Question: for which share of Si replaced by C is the density of Si (diamond) equal to 3.363 g/cm³, within 0.030 g/cm³? I settle it with calculations at the PBEsol level in VASP 6.6.1. Only the following settings can be computed: 0, 37.5, 62.5, 87.5 and 100 %.

At 87.5 % I obtain 3.417 g/cm³.

This is too high, and one run does not tell me which way to go, so I try 100 %. It gives 3.546 g/cm³.

Since the last step went the wrong way, I reverse and calculate at 62.5 %. The result is 3.280 g/cm³.

No setting meets the tolerance. 62.5 % and 87.5 % are neighbours and bracket the target of 3.363 g/cm³, yet both miss it. I take 87.5 % as the closest, with 3.417 g/cm³, and note that linear interpolation puts the target at about 78 %.